Which of 11 crystals of three elements has an estimated Vickers hardness of 3.10 GPa, within 0.30 GPa? The candidates are calculated one by one with MACE-MPA-0+D3(BJ) in MACE 0.3.16.

For each candidate, the formation energy has been obtained in earlier calculations. These values are as follows.

```
candidate         formation energy (eV/atom)
SiSn3C4 (P-43m)                         0.46
In8As5P3 (P2)                          -0.18
GaAlAs2 (Pmn2_1)                       -0.37
Al8As5P3 (P2)                          -0.48
Al3SbAs2 (Pm)                          -0.29
Ga3SbAs2 (Pm)                          -0.23
In4Sb3P (P-43m)                        -0.06
Al4GaAs5 (I-4)                         -0.40
GaAlN2 (Pmn2_1)                        -1.09
GaInSb2 (P-4m2)                        -0.07
In4As3P (P-43m)                        -0.18
```

Within crystals of three elements, earlier results show a lower estimated Vickers hardness mostly accompanying a higher formation energy, which guides the selection.

1. The first candidate is Al3SbAs2, whose estimated Vickers hardness comes out as 4.60 GPa.
2. As the value exceeds the target, the next candidate is chosen with a higher formation energy. This is In8As5P3 (-0.18 eV/atom), which yields 3.55 GPa.
3. This is too high, so a crystal with a higher formation energy is taken next: GaInSb2, whose formation energy is -0.07 eV/atom. It gives 3.12 GPa.

The result matches the target of 3.10 GPa, so this is the crystal that was looked for.